Among 13 crystals of two elements, one is sought whose maximum zone-centre phonon frequency without LO shift equals 239.5 cm⁻¹ within 20.0 cm⁻¹. The candidates are calculated one after the other with PET-OMAD-S in UPET. The candidates are listed below together with their known mean atomic mass.

| candidate | mean atomic mass (u) |
|---|---|
| HfO2 (P4_2/mnm) | 70.2 |
| CsO2 (I4/mmm) | 55.0 |
| TiAl (I4_1/amd) | 37.4 |
| CuPt (WC type) | 129.3 |
| InBi (Pmmn) | 161.9 |
| TiSi (Pnma) | 38.0 |
| LaPd3 (Cu3Au type) | 114.5 |
| TaNb (Cmmm) | 136.9 |
| Ta2S5 (I4/mmm) | 74.6 |
| Si5C (P-3m1) | 25.4 |
| HfAl (Cmcm) | 102.7 |
| ScNi (CsCl type) | 51.8 |
| Si3Pb (P-4m2) | 72.9 |

Among crystals of two elements, the maximum zone-centre phonon frequency without LO shift has in earlier results mostly fallen as the mean atomic mass rises, and the search is guided accordingly. The first candidate is TiSi, whose maximum zone-centre phonon frequency without LO shift comes out as 457.3 cm⁻¹. The value is too high. Taking HfO2 next, whose mean atomic mass is 70.2 u and thus higher, gives 772.3 cm⁻¹. The result for HfO2 moved away from the target, contrary to the rule of thumb. The mean atomic mass is therefore not all that determines the result. The search continues. To lower the result, the search moves to a higher mean atomic mass: TaNb, with 136.9 u, gives 169.4 cm⁻¹. A straight line through the last two results puts the target at a mean atomic mass of about 129.1 u. Of the crystals left, CuPt comes nearest, with 129.3 u. It gives 234.4 cm⁻¹. This crystal is therefore the one sought, and the search ends.